## Searching crystals that contain germanium for a chosen formation energy

Using SOGGA in VASP, we search 8 crystals that contain germanium for one with a formation energy of -2.895 eV/atom, allowing a deviation of 0.100 eV/atom. Candidates are calculated one at a time.

For each candidate we already have the volume per atom from previous calculations:

```
candidate	volume per atom (Å³)
Ni2Pd4Ge3 (Amm2)	13.584
ZrHfSiGeO8 (I-4m2)	11.168
Ni2Ge (P-62m)	11.431
NiPdGe (P-62m)	13.077
Pd2Ge (P-62m)	14.518
Ni5PdGe3 (Amm2)	12.004
Zr2SiGeO8 (I-4m2)	11.286
CoCu2GeSe4 (I-42m)	20.323
```

Among crystals that contain germanium, earlier results suggest that the formation energy is mostly higher when the volume per atom is larger. The search makes use of this trend.

For Ni2Ge, the first candidate, the calculated formation energy is -0.407 eV/atom. Since the result is above the target, we look for a smaller volume per atom. ZrHfSiGeO8, at 11.168 Å³, gives -2.938 eV/atom. That is close enough to -2.895 eV/atom, and the search among the crystals is complete.